## Films with (110) faces: looking for a suitable work function

Among 11 films with (110) faces, the aim was to find one whose work function is 4.577 eV, give or take 0.040 eV. Each candidate was calculated in turn with r2SCAN+rVV10, using the unnamed code. The candidates' mean nearest-neighbour distances, from calculations done earlier, are set out in this table:

<table>
<tr><th>candidate</th><th>crystal structure</th><th>film</th><th>mean nearest-neighbour distance (Å)</th></tr>
<tr><td>NiSn(110)</td><td>Pnma</td><td>9.6 Å</td><td>2.50</td></tr>
<tr><td>BeNi(110)</td><td>CsCl type</td><td>9.1 Å</td><td>2.21</td></tr>
<tr><td>NiSi(110)</td><td>Pnma</td><td>5.6 Å</td><td>2.17</td></tr>
<tr><td>Cu(110)</td><td>fcc</td><td>7.5 Å</td><td>2.46</td></tr>
<tr><td>TiNiGe(110)</td><td>half-Heusler</td><td>5.9 Å</td><td>2.37</td></tr>
<tr><td>HfO2(110)</td><td>P4_2/mnm</td><td>3.5 Å</td><td>2.04</td></tr>
<tr><td>NiCu2(110)</td><td>fluorite</td><td>9.4 Å</td><td>2.32</td></tr>
<tr><td>Ta2Ni3(110)</td><td>P4/nmm</td><td>8.9 Å</td><td>2.48</td></tr>
<tr><td>Nb8In(110)</td><td>I4/mmm</td><td>20.8 Å</td><td>2.81</td></tr>
<tr><td>Ta3WMo2(110)</td><td>P4/mmm</td><td>6.8 Å</td><td>2.75</td></tr>
<tr><td>HfTiSi2Ge2(110)</td><td>F222</td><td>4.3 Å</td><td>2.57</td></tr>
</table>

Past results for films with (110) faces show the mean nearest-neighbour distance and work function moving in opposite directions for the most part, with a larger mean nearest-neighbour distance generally meaning a smaller work function. That shaped the order of the search.

For BeNi(110), the first candidate, the work function came out as 5.270 eV. That is too high, so the next candidate had a larger mean nearest-neighbour distance: HfTiSi2Ge2(110), at 2.57 Å. It gave 4.158 eV. A linear estimate based on the last two runs points to a mean nearest-neighbour distance of about 2.43 Å, so I took Cu(110), whose mean nearest-neighbour distance of 2.46 Å is the nearest remaining. It gave 4.564 eV. This crystal fits the target, so no further candidates needed checking.